We look for a crystal with a bulk modulus of 83.1 GPa, within 9.0 GPa, among 10 crystals of three elements, calculating one candidate after another with PET-OMAD-S in UPET.

Previous calculations supply the volume per atom of all the candidates, gathered in the table below.

```
candidate     structure  volume per atom (Å³)
CuAg3Br4          Pm-3m                21.860
WMoN2             P-3m1                 9.884
Bi2SeO2          I4/mmm                18.187
HfTa3B8          P6/mmm                 9.175
AlPSe4              I-4                25.349
La2SbAs          P4/mmm                31.546
Hf2AlGa            Cmmm                18.109
SrCa3Te4          Pm-3m                32.434
SiGe5N8            R-3m                 9.639
VRuSi      half-Heusler                15.041
```

For crystals of three elements, past results indicate that the volume per atom and the bulk modulus tend to move in opposite directions. A larger volume per atom therefore points to a lower bulk modulus, which informs the next choice.

1. We start with VRuSi, which gives 201.6 GPa.
2. The last result is too high. Going to a larger volume per atom means AlPSe4, with 25.349 Å³, and its result is 19.3 GPa.
3. From the last two results, the linear estimate is a volume per atom of about 21.741 Å³. CuAg3Br4 comes nearest among those not yet tried, with 21.860 Å³, and gives 56.0 GPa.
4. A straight line through the last two points suggests a volume per atom near 19.284 Å³. Of those left, Bi2SeO2 (18.187 Å³) comes closest, and yields 84.0 GPa.

With that result, the search has found its crystal, after four runs.